We seek the biaxial strain in the (001) plane at which Si7Sn (P-43m) attains a mean nearest-neighbour distance of 2.404 Å, within 0.001 Å, using PBE calculations in GPAW 26.7.0. Calculations are, however, available only at -1, -0.5, 0, +0.5 and +1 %, so the answer must be drawn from these settings alone.

Starting at 0 %, one obtains 2.415 Å. -0.5 % is the setting taken next. The reasoning is straightforward: the value is at present too high, and stretching a crystal usually moves its atoms apart. At -0.5 % the calculation gives 2.409 Å. A linear estimate from the last two points places the target near -0.92 %, so the next run is at -1 %, the closest setting available. It gives 2.404 Å. This falls within the tolerance, and the search concludes after three runs.

All the runs discussed in this section are collected below, in order of execution.

```
strain (%)  mean nearest-neighbour distance (Å)
0                                         2.415
-0.5                                      2.409
-1                                        2.404
```